This search looks for a crystal with a band gap of 0.388 eV, within 0.030 eV, among 10 crystals that contain arsenic. Each candidate is calculated separately with PBE as implemented in VASP. The table below lists the formation energy of each candidate, taken from earlier calculations.

```
candidate,formation energy (eV/atom)
In6As (R-3m),0.13
In3Sb2As (I-4m2),-0.15
Al2GaIn2As5 (Cm),-0.35
MgGeAsP (R3m),-0.11
Ga2AsP (Pmc2_1),-0.37
Al2Ga4As3P3 (P-4m2),-0.43
Cs9K3In2As6 (Pm),-0.39
GaFeAs2O6 (R3m),-1.29
Cd3AsP (Cmme),0.10
Cu3AsS4 (Pmn2_1),-0.20
```

Within crystals that contain arsenic, earlier results associate a higher formation energy mostly with a smaller band gap, which guides the choice.

The first candidate is Cu3AsS4, with a calculated band gap of 0.000 eV.

The result is too low. The next candidate therefore has a lower formation energy: Al2Ga4As3P3, at -0.43 eV/atom, which gives 1.178 eV.

Joining the two latest results by a straight line gives a formation energy of roughly -0.28 eV/atom for the target. Among those left, Al2GaIn2As5, with -0.35 eV/atom, lies nearest. Its result is 0.368 eV.

The result agrees with the target of 0.388 eV within the tolerance, and this crystal is therefore the one that was sought.